Among 15 films that contain silicon, we look for one with an ionisation energy of 4.4 eV ± 0.1 eV. Candidates are calculated one by one with PBE in VASP 6.6.1.

The band gap of each candidate is known from earlier calculations and listed below.

| candidate | crystal structure | film | band gap (eV) |
|---|---|---|---|
| SiGe5(11-20) | P3m1 | 6.1 Å, H-capped | 1.26 |
| Si2GeC(010) | Cm | 3.4 Å | 0.83 |
| LaNbSi2O8(100) | I-4m2 | 7.0 Å | 2.48 |
| SiSe2(110) | I-42d | 10.0 Å | 1.95 |
| SiC3(11-20) | R3m | 5.7 Å | 0.50 |
| SiGe2Sn(110) | I-42d | 4.2 Å, H-capped | 1.79 |
| ZrSiO4(100) | I-4m2 | 7.5 Å | 3.08 |
| Si5Ge(100) | I-4m2 | 7.8 Å, H-capped | 1.21 |
| SiSn(0001) | P-6m2 | 14.1 Å, H-capped | 0.21 |
| SiGeSn2(110) | Imm2 | 8.3 Å, H-capped | 1.08 |
| MgSiSb2(010) | Pna2_1 | 13.5 Å | 0.79 |
| Si3GeO8(001) | Immm | 9.2 Å | 2.08 |
| TiPtSi(110) | half-Heusler | 10.4 Å | 0.15 |
| Si3SO5(100) | – | 13 Å, S at the surface | 0.65 |
| Si3GeSnC3(11-20) | P3m1 | 3.4 Å | 0.74 |

The choice uses a trend from earlier results for films that contain silicon: where the band gap is larger, the ionisation energy is mostly higher.

1. For SiGe5(11-20), the first candidate, the ionisation energy is 4.7 eV.
2. Since the value is too high, the next candidate has a smaller band gap: SiGeSn2(110), with 1.08 eV. Result: 4.9 eV.
3. Here the rule of thumb fails: SiGeSn2(110) moved the result away from the target. Band gap is not the whole story. The search goes on. Since the value is too high, the next candidate has a smaller band gap: Si3GeSnC3(11-20), with 0.74 eV. Result: 4.8 eV.
4. The value exceeds the target, so the choice moves to a smaller band gap. SiC3(11-20) (0.50 eV) gives 5.1 eV.
5. SiC3(11-20) does not follow the guide, as its result moved away from the target. So more than band gap matters, and the search continues. To lower the result, the next crystal has a smaller band gap: TiPtSi(110), 0.15 eV, giving 4.2 eV.
6. The last two results give a linear estimate of about 0.23 eV for the band gap. Among the rest, SiSn(0001) (0.21 eV) is nearest. It gives 4.4 eV.

This crystal meets the target 4.4 eV, and the search ends.